Question: which of 14 crystals of three elements has a density of 3.1 g/cm³, within 0.3 g/cm³? We calculate the density with r2SCAN in VASP, one candidate at a time.

Each candidate with its mean atomic mass, which we already have:

```
candidate          mean atomic mass (u)
YAl2Si2 (P-3m1)                    39.8
VMnO4 (Cmmm)                       28.3
Cd3Te2Se (P-6m2)                  111.9
Zn5SeS4 (Imm2)                     53.4
PdIrGe2 (Pmc2_1)                  111.0
Zn2HgTe3 (P3m1)                   119.0
Ta2Al5Ag (P4/mmm)                  75.6
K4ZnP2 (C222_1)                    40.5
Cd3HgO4 (Pm-3m)                    75.2
Y3AlF12 (Im-3m)                    32.6
ZrGeO3 (P4mm)                      42.4
La3Cd2Hg (P-3m1)                  140.4
CsBiF4 (R-3m)                      69.6
Li2MgPb (Heusler)                  61.3
```

For crystals of three elements, earlier results point one way: a higher mean atomic mass mostly comes with a higher density. The choice of candidate follows this. First candidate: Cd3Te2Se. Its density comes out at 6.9 g/cm³. Too high, so we go to a lower mean atomic mass: Li2MgPb (61.3 u), which gives 5.3 g/cm³. Too high. So next a crystal with a lower mean atomic mass: Y3AlF12, whose mean atomic mass is 32.6 u. It gives 2.9 g/cm³. That fits, so the search stops with this crystal after three runs.